We search for the biaxial strain in the (0001) plane that gives Zr6TiN7 (R-3m) a density of 7.256 g/cm³ within 0.006 g/cm³. The density is calculated with LDA in VASP. Only the settings 0, +0.5, +1 and +1.5 % are available for calculation.

Run 1 is at 0 % and gives 7.293 g/cm³. The search has so far given a value that is too high. We used the fact that stretching a crystal usually lowers its density to choose the next setting. That setting is +0.5 %. The result is 7.252 g/cm³. The target is met within the tolerance. The search ends with this run. Interpolating between the runs, the exact target of 7.256 g/cm³ lies at about +0.451 %.